Which of these 14 crystals that contain germanium has a maximum zone-centre phonon frequency without LO shift of 238.90 cm⁻¹, within 30.00 cm⁻¹? We find out by calculating one candidate after another with PBEsol in VASP 6.6.1. Each candidate with its mean atomic mass, which we already have:

| candidate | structure | mean atomic mass (u) |
|---|---|---|
| GeSnTeS | R3m | 87.75 |
| Si5Ge6Sn | C2 | 57.91 |
| Ru4Si3Ge | R3 | 70.15 |
| Si3Ge2SnN8 | Pm | 32.88 |
| SiGeN2O | Cc | 28.95 |
| SiGe | wurtzite | 50.36 |
| GeSb2Se4 | R-3m | 90.29 |
| Pd2SiGe | P4mm | 78.39 |
| Co2MoGe | Heusler | 71.61 |
| SiGe3 | C2/m | 61.49 |
| Si5Ge3 | Pmm2 | 44.79 |
| RuGe2 | I4/mmm | 82.11 |
| SrZnCuGe2 | I-4m2 | 72.36 |
| TiNbGe2 | R-3m | 71.51 |

Earlier results on crystals that contain germanium link the two properties. Where the mean atomic mass is higher, the maximum zone-centre phonon frequency without LO shift is mostly lower, and this guides which candidate to try.

TiNbGe2 first. Its maximum zone-centre phonon frequency without LO shift is 294.75 cm⁻¹.

Above target. Next is Pd2SiGe, with a higher mean atomic mass of 78.39 u. Result: 303.71 cm⁻¹.

That is further off, although the mean atomic mass of Pd2SiGe pointed the other way. So the mean atomic mass is only a guide. The search continues. Since that is too high, we pick a crystal with a higher mean atomic mass, namely GeSnTeS at 87.75 u. It gives 193.78 cm⁻¹.

A straight line through the last two results puts the target at a mean atomic mass of about 83.91 u. Of the candidates left, RuGe2 comes nearest, at 82.11 u, and gives 237.79 cm⁻¹.

That settles it. This crystal is the one looked for.